Memo: biaxial strain in the (110) plane needed to reach a target density for NiSi2 (fluorite)

Question: at which biaxial strain in the (110) plane does the density of NiSi2 (fluorite) reach 4.91 g/cm³, within 0.01 g/cm³? Calculations with HISS in the unnamed plane-wave code are used to answer it. Runs are available only at 0, +0.75, +1.5 and +2.25 %.

Run 1 was made at +2.25 % and gave 4.86 g/cm³.
The value so far is too low. Since stretching a crystal usually lowers its density, the next run moves to +1.5 %, which gives 4.91 g/cm³.
Since this is within tolerance, the search ends after two runs.